## Finding the biaxial strain in the (0001) plane that gives Si3Sn (P3m1) a target mean nearest-neighbour distance

Using GPAW at the r2SCAN level, we search for the biaxial strain in the (0001) plane that brings the mean nearest-neighbour distance of Si3Sn (P3m1) to 2.4159 Å within 0.0010 Å. We considered exclusively the values -2.4, -1.6, -0.8 and 0 %.

A first calculation at 0 % returns 2.4241 Å. Physical reasoning sets the next step: stretching a crystal usually moves its atoms apart. As the value is too high, the search continues at -1.6 % and obtains 2.4082 Å. A straight line through the last two runs reaches the target near -0.83 %. The nearest available setting, -0.8 %, gives 2.4161 Å. Agreement with the target of 2.4159 Å is within the tolerance, which concludes the search after three runs.